Target density for Er2Al3Cu (R-3m): a search over strain along [0001] under uniaxial stress

Question: what strain along [0001] under uniaxial stress gives Er2Al3Cu (R-3m) a density of 7.43 g/cm³, within 0.01 g/cm³? The runs below use LDA as implemented in VASP. The settings I can compute are limited to -1.6, -0.8, 0, +0.8 and +1.6 %.

Run one, at +0.8 %: 7.37 g/cm³. So far the result is too low. Because stretching a crystal usually lowers its density, the next run used 0 %. It gives 7.40 g/cm³.

A linear estimate from the two latest runs gives about -0.80 %. The closest setting I can use is -0.8 %. It gives 7.43 g/cm³. This meets the target within the tolerance, which ends the search after three runs.